**Search over pressure for the static permittivity of LaYO3 (P3m1)**

Target: a static permittivity of 15.86 for LaYO3 (P3m1), within 0.30. Setting varied: pressure. Method: PBEsol in Quantum ESPRESSO 7.5. The data set covers 0, 5, 10 and 20 GPa and no other settings.

The first run, at 0 GPa, gives 21.66. The first result, from an end setting, was too high. Settings on one side are all that is left. We try 5 GPa next. The result is 19.19. A straight line through the last two runs reaches the target at about 11.7 GPa. The nearest available setting is 10 GPa. It gives 17.66. A linear estimate from the last two runs gives about 15.9 GPa. We run at the nearest setting, 20 GPa, and get 15.78. This is within the tolerance. The search ends here.